For WSe2 (P6_3/mmc), we look for the biaxial strain in the (0001) plane that gives a density of 9.37 g/cm³ (within 0.03 g/cm³). Calculations with r2SCAN+rVV10 in VASP will tell us. Runs are possible at -4.5, -3, -1.5 and 0 %, and at no other setting.

The first run is at 0 %. It gives 9.15 g/cm³.

We are too low at the moment. Recall that stretching a crystal usually lowers its density. This points us to -3 %, which gives 9.59 g/cm³.

A linear estimate from the last two runs puts the target near -1.5 %. We take the closest setting we have, -1.5 %. The result is 9.37 g/cm³.

This is close enough to the target of 9.37 g/cm³. We stop here.